## Finding the biaxial strain in the (0001) plane at which TaV4WC6 (P-6) reaches a target mean nearest-neighbour distance

The aim was to find the biaxial strain in the (0001) plane that brings the mean nearest-neighbour distance of TaV4WC6 (P-6) to 2.1282 Å, within a tolerance of 0.0010 Å, on the basis of PET-OMat-S calculations carried out in UPET. Runs can be carried out only at -1.6, -0.8, 0, +0.8 and +1.6 %, with no intermediate settings.

At 0 %, the initial run returns 2.1356 Å. So far the value is too high. It is known that stretching a crystal usually moves its atoms apart, and the search therefore continues with -0.8 %, for which we obtain 2.1285 Å. This value is within the tolerance, so the search ends after two runs.